# Finding a crystal among crystals that contain zirconium that has the wanted bulk modulus

Question: which of 14 crystals that contain zirconium reaches a bulk modulus of 234 GPa, to within 4 GPa? Candidates are run one after another with PBEsol in the unnamed plane-wave code. The volume per atom of every candidate is already known from earlier calculations:

```
candidate	structure	volume per atom (Å³)
ZrPtGe	half-Heusler	19.23
Zr3HfSi8	Cm	16.20
Zr3Mn3Ir3SiGe2	Imm2	14.40
Zr3Ge3N8	Imm2	12.13
Zr4SiGe7	Cm	17.56
LaZrN2	R-3m	14.24
Sr2ZrHfO6	P4/mmm	13.96
Zr3Al3Cu2Pt	P-62m	16.63
ZrTi2Zn3N6	P31m	10.99
Zr4C3O	Cmmm	12.51
SrCaZr2O6	Fm-3m	13.93
ZrVF6	Fm-3m	16.46
Zr3HfSi4Se2S2	I4mm	17.24
Zr3C2N	P-3m1	12.45
```

For crystals that contain zirconium, earlier results point to a rule: a larger volume per atom usually means a lower bulk modulus. That guides the choice of candidates. We start with Zr3C2N, which gives 246 GPa. That is too high, so next comes a crystal with a larger volume per atom: SrCaZr2O6, at 13.93 Å³. It gives 166 GPa. From the last two results, a straight line suggests a volume per atom of roughly 12.67 Å³. We try Zr4C3O (12.51 Å³), the nearest remaining, and get 233 GPa. That fits, so the search stops with this crystal.